Finding the strain along [0001] under uniaxial stress that gives Co3IrRu3 (P3m1) a chosen density

At which strain along [0001] under uniaxial stress does the density of Co3IrRu3 (P3m1) reach 12.639 g/cm³, within 0.009 g/cm³? Calculations with PET-OMat-S in UPET 0.3.1 answer this. The choice is limited to -3, -2, -1 and 0 %, since these are the only settings at which runs can be made.

The first run, at 0 %, gives 12.447 g/cm³. Here the value is too low, and stretching a crystal usually lowers its density. This points to -2 % as the next setting, which yields 12.579 g/cm³.

The last two results, joined by a straight line, reach the target at about -2.9 %. A run at -3 %, the nearest setting, gives 12.636 g/cm³. Since this falls within the tolerance, the search is complete after three runs.

For reference, all of these runs are collected in the following table in the order they were carried out.

```
strain (%),density (g/cm³)
0,12.447
-2,12.579
-3,12.636
```